This section looks for a crystal among 13 crystals of four elements whose formation energy is −2.9888 eV/atom, give or take 0.0500 eV/atom. Candidates are calculated one by one with PBE in SIESTA.

For reference, the following table lists the volume per atom of each candidate, taken from earlier calculations.

| candidate | volume per atom (Å³) |
|---|---|
| ScZrHf2N (Cmcm) | 18.9 |
| La6ZnSnC2 (P4/mmm) | 28.5 |
| ZrTi2MoSi4 (Pmmm) | 15.6 |
| YTaWMo3 (R3m) | 18.5 |
| AlIn4As4P (I4mm) | 23.1 |
| SrCaCr2Bi4 (P4mm) | 29.7 |
| Ni4Pt3IrSi8 (Pm) | 13.8 |
| YScP2O8 (I-4m2) | 11.5 |
| CaTiSb2S6 (R3) | 24.2 |
| Y2Sc3In2N7 (Imm2) | 13.0 |
| BaMgBi2Sb2 (Cm) | 34.3 |
| Mg4TeSeS2 (Imma) | 21.3 |
| Lu2Co3Ru3B4 (Cmmm) | 12.0 |

Looking at earlier results for crystals of four elements, a larger volume per atom usually comes with a higher formation energy. The search makes use of this. The first candidate is BaMgBi2Sb2, with a formation energy of −0.3182 eV/atom. Too high, so a smaller volume per atom is called for. The next choice is Lu2Co3Ru3B4, at 12.0 Å³, and it yields −0.4656 eV/atom. With the result above the target, we try YScP2O8, whose volume per atom of 11.5 Å³ is smaller. Its result is −2.9640 eV/atom. It therefore matches the target of −2.9888 eV/atom, and the search is complete.